Which of 9 crystals of space group Amm2 reaches a band gap of 1.49 eV within 0.06 eV? We answer this by calculating each candidate in turn with r2SCAN+rVV10 in the unnamed plane-wave code. We take the crystal structures as relaxed with PBE and do not relax them again.

Each candidate comes with a known mean atomic mass, listed below.

| candidate | mean atomic mass (u) |
|---|---|
| Be3CdO4 | 25.43 |
| Ni3PtSi2Ge2 | 71.57 |
| TiCo2WO8 | 39.80 |
| HfCo2WO8 | 50.68 |
| Pd3PtSi2Ge2 | 89.47 |
| Fe3CoNiPd | 65.26 |
| ZrCo2WO8 | 43.41 |
| PtIr3Si2Ge2 | 121.65 |
| Be3HgO4 | 36.45 |

The search draws on earlier results for crystals of space group Amm2, in which the band gap is mostly smaller where the mean atomic mass is higher. The first candidate is HfCo2WO8, and its band gap comes out as 1.03 eV. Too low. The next candidate, TiCo2WO8, has a lower mean atomic mass (39.80 u) and yields 0.88 eV. The result for TiCo2WO8 moves away from the target, against the rule of thumb, so the mean atomic mass is not all that counts. The search goes on. Since the value lies below the target, we choose a lower mean atomic mass and calculate Be3CdO4 (25.43 u), which gives 2.67 eV. A linear estimate from the last two results suggests a mean atomic mass of about 34.90 u. Among those left, Be3HgO4 is closest with 36.45 u. Its result is 1.52 eV. That matches the target of 1.49 eV, and the search stops after four runs.